# The bulk modulus of crystals that contain oxygen and a search for a target value

The task is to find, among 12 crystals that contain oxygen, a crystal whose bulk modulus is 77.2 GPa to within 5.0 GPa. I run WC calculations in SIESTA 5.4.2 for one candidate after another. The following table lists the formation energy for every candidate, as known from earlier calculations.

\begin{tabular}{lrr}
\hline
candidate & structure & formation energy (eV/atom) \\
\hline
BaSnO3 & cubic perovskite & -2.33 \\
Ca3PbO & Pm-3m & -1.73 \\
MgZnCd2O4 & P-4m2 & -1.58 \\
Si2SnO6 & C2 & -2.19 \\
TaNbP2O10 & P4mm & -2.54 \\
CaCuO2 & P4/mmm & -2.00 \\
ZrO2 & P4\_2/nmc & -3.70 \\
SnPb3O & Pm-3m & -0.38 \\
HfGeO4 & I-4m2 & -2.54 \\
Sn2SeO3 & R-3m & -1.24 \\
AlFeBi2O6 & R3 & -1.83 \\
Mg3SO2 & P-3m1 & -2.20 \\
\hline
\end{tabular}

Earlier results for crystals that contain oxygen show that those with a higher formation energy mostly have a lower bulk modulus. I use this to guide my choice.

I begin the search with ZrO2 and obtain a bulk modulus of 205.8 GPa.

Too high, so the next candidate should have a higher formation energy. I pick MgZnCd2O4, with -1.58 eV/atom, which gives 116.7 GPa.

A straight line through the last two results puts the target at a formation energy of about -0.64 eV/atom. Of the crystals left, SnPb3O comes nearest, with -0.38 eV/atom, and it gives 62.8 GPa.

Too low, so the next candidate should have a lower formation energy. I pick Sn2SeO3, with -1.24 eV/atom, which gives 74.6 GPa.

That matches the target of 77.2 GPa, and I stop after four runs.